Our goal is a net spin moment per atom of 0.625 μB, within 0.030 μB, among 9 films with (100) faces that contain silicon. We compute the net spin moment per atom of one candidate after another with PBEsol in GPAW 26.7.0. Previous calculations supply the mean nearest-neighbour distance for all candidates, which the table shows.

```
candidate      crystal structure    film  mean nearest-neighbour distance (Å)
VMnSi2(100)                 P2_1   4.6 Å                                 2.22
VMnSi4(100)                 C2/m   3.8 Å                                 2.44
FeCoSi2(100)                P2_1   4.4 Å                                 2.27
CeRu2Si2(100)             I4/mmm   6.2 Å                                 2.50
YMnSi(100)                P4/nmm   9.7 Å                                 2.51
CoRuSi2(100)                P2_1   9.1 Å                                 2.31
LaMnSi(100)               P4/nmm  10.0 Å                                 2.49
Mn2SiGe(100)                P2_1  13.7 Å                                 2.34
CeFeSi(100)               P4/nmm   4.0 Å                                 2.18
```

For films with (100) faces that contain silicon, earlier results link a larger mean nearest-neighbour distance to a larger net spin moment per atom in most cases. We let this steer the search.

We begin the search with VMnSi2(100) and obtain 0.000 μB.

We need a higher value, so we choose LaMnSi(100), with a larger mean nearest-neighbour distance of 2.49 Å. Its result is 0.569 μB.

The value is too low. Next comes YMnSi(100), whose mean nearest-neighbour distance of 2.51 Å is larger, and it gives 0.642 μB.

This is the crystal we are looking for, so the search stops here.